**Matching a target effective electron mass within a set of crystals that contain sodium**

Sought: which of 12 crystals that contain sodium has an effective electron mass of 0.21 mₑ, within 0.04 mₑ. The effective electron mass is calculated with PBE+D3(BJ) in VASP 6.6.1, one candidate at a time. Structures were relaxed beforehand with PBE, not with the method used here.

Earlier calculations give the following values of band gap for the candidates.

| candidate | band gap (eV) |
|---|---|
| Na2Li2SeS3 (P3m1) | 0.890 |
| NaBiSeS (Pmn2_1) | 0.917 |
| NaCu7O4 (C2/m) | 0.765 |
| Na4Li2CdCl8 (I4/mmm) | 4.161 |
| NaLiSe2 (P3m1) | 0.328 |
| Na2Li4CdCl8 (I4/mmm) | 4.188 |
| Na4GeCS6 (Cm) | 1.292 |
| Na2Li2Se3S (P3m1) | 0.480 |
| NaLi5CdCl8 (Immm) | 4.180 |
| NaLiSeS (P3m1) | 0.649 |
| NaLiS2 (P3m1) | 1.163 |
| Na3BiSe3 (P2_13) | 1.843 |

Among crystals that contain sodium, a larger band gap has mostly gone with a larger effective electron mass in earlier results. The choice is guided by this. For NaLiS2, taken first, the effective electron mass is 0.49 mₑ. The value lies above the target. A smaller band gap is therefore sought, and NaLiSe2, at 0.328 eV, gives 0.21 mₑ. The target of 0.21 mₑ is met by this crystal. The search is complete after two runs.